The target is a band gap of 0.45 eV, with a tolerance of 0.10 eV, among 11 crystals of space group P3m1 that contain oxygen. Each candidate is calculated in turn with PBE in VASP.

From earlier calculations, the candidates have the following values of the formation energy.

```
candidate	formation energy (eV/atom)
CdCo3O4	-0.71
FeCuTeO	-0.29
LuBiO3	-2.34
HfTi3O8	-3.11
CaZn3Cd2O6	-1.47
CaTiSeO2	-2.44
MgZn4CoO6	-1.51
CaTiTeO2	-2.27
Ba2Zr2TiPbO9	-2.98
BaSrCaMgGe2O8	-2.45
CaTiSO2	-2.52
```

The choice of candidates follows a pattern seen in earlier results for crystals of space group P3m1 that contain oxygen: a higher formation energy mostly comes with a smaller band gap.

For CdCo3O4, the first candidate, the result is 0.00 eV. With the result too low, CaZn3Cd2O6 follows, having a lower formation energy of -1.47 eV/atom. It gives 0.47 eV. Here the search is complete. This is the crystal that matches 0.45 eV.